Which biaxial strain in its plane gives BiSbTe3 (single layer) a film height of 7.35 Å? The tolerance is 0.01 Å. Runs with PBEsol in VASP settle this. Each run must use one of the settings 0, +0.5, +1 and +2 %.

Run one is at 0 %. It gives 7.43 Å. The opening run used the extreme setting at one end. Its value lay above the target. The remaining candidates all lie on one side of it. Of these, +0.5 % comes next. It yields 7.39 Å. By a linear estimate, the target lies near +1.00 %. The next run uses +1 %, which is nearest. It gives 7.35 Å. This value counts as a match for the target of 7.35 Å. The search ends here.